Calculations with PBEsol in the unnamed plane-wave code determine the uniaxial strain along z at which PtS (P4_2/mmc) has a band gap of 0.35 eV, to within 0.01 eV. The available settings are limited to 0, +0.6, +1.2, +1.8, +2.4 and +3 %.

Starting at +1.2 %, the calculation gives 0.42 eV. The result exceeds the target, but one point does not fix the direction. Second run at +1.8 %: 0.36 eV. The target was 0.35 eV. This result is within tolerance, and the search stops here.